This section determines the share of N replaced by O that brings the lattice parameter c of VWN2 (P-6m2) to 6.15 Å within 0.03 Å. The calculations use PBE in VASP. The setting must come from the list 0, 5.56, 12.5 and 25 %, as these are the only values at which a run is possible.

At 0 %, the starting point, the calculation yields 5.51 Å. With the first run at the outermost setting and its value too low, all remaining settings lie on a single side. The calculation therefore continues with 5.56 %, which yields 5.53 Å. The last step goes the right way but not far enough, so we move on to 12.5 %. It gives 5.55 Å. Still short of the target after a step in the right direction, we go on to 25 % and obtain 6.14 Å. This lies within the tolerance, and the search ends after four runs.